To find the biaxial strain in the (001) plane that brings the density of GaIn2S3 (Immm) to 4.91 g/cm³ (tolerance 0.01 g/cm³), we ran a series of PBE calculations in VASP 6.6.1. Only the settings -1.5, -0.75, 0, +0.75 and +1.5 % are accessible in the present set of runs.

We started at 0 %, which gives 5.00 g/cm³. At this stage the result was too high. It is known that stretching a crystal usually lowers its density, so +0.75 % was chosen next, giving 4.96 g/cm³. Linear estimation from the last two results places the target near +1.69 %, so we ran +1.5 %, which yields 4.91 g/cm³. This meets the target: at +1.5 %, the value is 4.91 g/cm³, after three runs in total.